Finding the thickness of a film with (110) faces at which AlP (zinc blende) reaches a chosen electron affinity

For AlP (zinc blende), we look for the thickness of a film with (110) faces that brings the electron affinity to 3.699 eV, allowing a tolerance of 0.040 eV. Each run is a calculation with PBEsol in GPAW 26.7.0. The calculations are limited to a fixed set of settings, namely 3.9, 7.7, 11.6 and 15.5 Å, and no values in between are available.

Starting at 11.6 Å, we find 4.481 eV. The result lies above the target, and one run alone does not tell us the direction. At 7.7 Å we get 4.372 eV. The step helped but fell short, so we push on to 3.9 Å, which yields 3.692 eV. This is within the tolerance, and the search is complete after three runs.